Selecting from crystals that contain bismuth by formation energy

Which of 14 crystals that contain bismuth has a formation energy of -0.636 eV/atom, within 0.100 eV/atom? The formation energy is calculated with PBE in VASP 6.6.1, one candidate at a time. Candidates and their volume per atom, known from earlier calculations:

\begin{tabular}{lrr}
\hline
candidate & structure & volume per atom (Å³) \\
\hline
Sr2ScBiO6 & P4/mmm & 14.7 \\
Li2Pt4BiAsO8 & P4mm & 13.2 \\
Sr2BiAsO6 & I4/m & 14.1 \\
Pt2SnBi & P-6m2 & 22.3 \\
Tb5CoBi3 & P6\_3/mcm & 27.3 \\
GeSnBi2O7 & Imma & 13.2 \\
Mn2BiI & P-6m2 & 26.7 \\
AlFe2BiO6 & R3 & 11.3 \\
In2BiP & R3m & 32.9 \\
La2TiBiO6 & R3 & 16.5 \\
PbBi & R-3m & 32.2 \\
BiVO4 & I4\_1/amd & 14.8 \\
Zr3BiN & Cmcm & 19.2 \\
Al3BiSb2 & I-4m2 & 31.2 \\
\hline
\end{tabular}

Among crystals that contain bismuth, a larger volume per atom has mostly gone with a higher formation energy in earlier results, and the choice follows this.

BiVO4 is run first and yields -2.001 eV/atom. That is too low, so a crystal with a larger volume per atom is next: Tb5CoBi3, at 27.3 Å³. It gives -0.624 eV/atom. This is the crystal the search was for, and no further candidate is checked.